The task: find the pressure at which AlAs (zinc blende) has an isotopically pure lattice thermal conductivity at 300 K of 74.64 W/(m K), give or take 0.09 W/(m K). Each trial is a PBEsol calculation run in VASP. Keep in mind that results can be obtained for 0, 0.5, 1, 1.5 and 2 GPa only, so those are the settings we can check.

As a starting point we take 1 GPa, which gives 74.33 W/(m K). Too low so far. To see which way the value moves, we make a second run at 1.5 GPa, which gives 74.60 W/(m K). That is close enough to the target of 74.64 W/(m K), and we can stop.